# Determination of the strain along [110] under uniaxial stress that sets the uniaxial stress of LaNi2P2 (I4/mmm)

The aim is to find the strain along [110] under uniaxial stress at which LaNi2P2 (I4/mmm) has a uniaxial stress of -2.1 GPa, within 0.3 GPa. The uniaxial stress is calculated with PBE in SIESTA 5.4.2. Runs are possible only at the following settings: -2, -1, +1 and +2 %.

A first calculation at -2 % gives -3.0 GPa.

With the result too low, the search turns to the side indicated by physics: more stretching needs more tensile stress. Accordingly, -1 % is run next and returns -1.5 GPa. Neither -2 % nor -1 % reaches the tolerance, although the target of -2.1 GPa lies between their results and the two settings are neighbours. The search therefore ends without a match. Closest: -1 %, with -1.5 GPa. By linear interpolation, the target would be reached at about -1.4 %.